Search for a target formation energy among crystals that contain tantalum

The aim is to find, among 9 crystals that contain tantalum, one with a formation energy of −1.302 eV/atom within 0.050 eV/atom. Candidates are calculated one after the other with PBEsol in GPAW.

Values of the mean nearest-neighbour distance for all candidates were available from earlier calculations and are collected below.

```
candidate            mean nearest-neighbour distance (Å)
Ta2B (CdI2 type)                                   2.239
Ti3Ta3Al2C4 (P-3m1)                                2.247
HfTa2N3 (P-3m1)                                    2.202
TaReW2 (F-43m)                                     2.738
TaNbCo6 (P-6m2)                                    2.457
TaN (P-62m)                                        2.078
TaNbCo3Ru3 (P-4m2)                                 2.617
Zr2TaSiC2 (P3m1)                                   2.331
TaSbO4 (Cmmm)                                      2.031
```

For crystals that contain tantalum, earlier results indicate that the formation energy is mostly higher where the mean nearest-neighbour distance is larger. The choice of candidates follows this.

A first calculation for TaNbCo3Ru3 gives −0.189 eV/atom. Being above the target, this calls for a smaller mean nearest-neighbour distance. HfTa2N3, at 2.202 Å, gives −1.337 eV/atom. This crystal meets the target of −1.302 eV/atom within the tolerance, and the search stops.